## Setting the volume per atom of MgAlHC (P4/mmm) through the strain along [110] under uniaxial stress

This section determines, by calculation with RPBE in SIESTA, the strain along [110] under uniaxial stress that gives MgAlHC (P4/mmm) a volume per atom of 10.299 Å³ to within 0.006 Å³. At settings other than -1.5, -0.75, 0, +0.75 and +1.5 %, no runs could be done.

The first run, at 0 %, gives 10.344 Å³. It is known that stretching a crystal usually gives it more volume. With the current value too high, the search therefore moves to -1.5 %, where the result is 10.282 Å³.

Drawing a straight line through the two most recent results gives an estimate of about -1.09 %. At the nearest available setting, -0.75 %, the value is 10.313 Å³. No available setting meets the tolerance. The target of 10.299 Å³ lies between the results for the neighbouring settings -1.5 % and -0.75 %, of which -0.75 % comes closer, at 10.313 Å³. A straight line through the two results reaches the target near -1.09 %.